I searched 11 films that contain tin for a surface energy of 2.198 J/m², allowing 0.070 J/m². The calculations were made with PBEsol in VASP 6.6.1, one candidate after another. The following table gives the mean nearest-neighbour distance of the candidates, taken from earlier calculations.

```
candidate,crystal structure,film,mean nearest-neighbour distance (Å)
Si3SnC4(11-20),P3m1,6.4 Å,1.85
Mg3Sn(0001),P6_3/mmc,15.6 Å,3.11
SnSb(100),I-4m2,14.9 Å,3.02
SnAs(110),rock salt,16.2 Å,2.77
ZnSnO3(001),C2/m,17.7 Å,1.95
CuAuSn2(11-20),P-3m1,4.2 Å,2.60
BaSnS2(010),P2_1/c,6.0 Å,2.67
SnO2(001),rutile,4.8 Å,1.97
Cu2AgSn(100),Pmmn,6.6 Å,2.67
ZnCdNiSn(11-20),P3m1,8.4 Å,2.47
IrSn(10-10),NiAs type,6.9 Å,2.62
```

The search was guided by a trend seen in earlier results for films that contain tin, namely that a larger mean nearest-neighbour distance mostly comes with a lower surface energy.

For SnAs(110), the first candidate, the result was 0.634 J/m². Since this falls short of the target, I turned to a crystal with a smaller mean nearest-neighbour distance, namely Si3SnC4(11-20) (1.85 Å), and obtained 2.200 J/m². This crystal is therefore the one sought, found after two runs.